Biaxial strain in the (001) plane as a control parameter for the volume per atom of AlGaSe2 (I4/mcm)

The biaxial strain in the (001) plane at which the volume per atom of AlGaSe2 (I4/mcm) reaches 24.42 Å³, within 0.03 Å³, was determined from PET-MAD-S 1.6 calculations performed with UPET. Only the settings 0, +0.5, +1 and +1.5 % could be sampled in the calculations.

The first calculation, performed at 0 %, yielded 24.07 Å³. The value obtained so far was too low. Since stretching a crystal usually gives it more volume, the search moved to +0.5 %, which gave 24.26 Å³.

A linear estimate from the previous two runs suggests +0.92 %. Accordingly, +1 % was chosen as the nearest available setting, yielding 24.44 Å³. With this value, the target is reproduced within the tolerance, and the search was terminated.

A complete list of the runs, given in the order of execution, is provided in the table below.

| strain (%) | volume per atom (Å³) |
|---|---|
| 0 | 24.07 |
| 0.5 | 24.26 |
| 1 | 24.44 |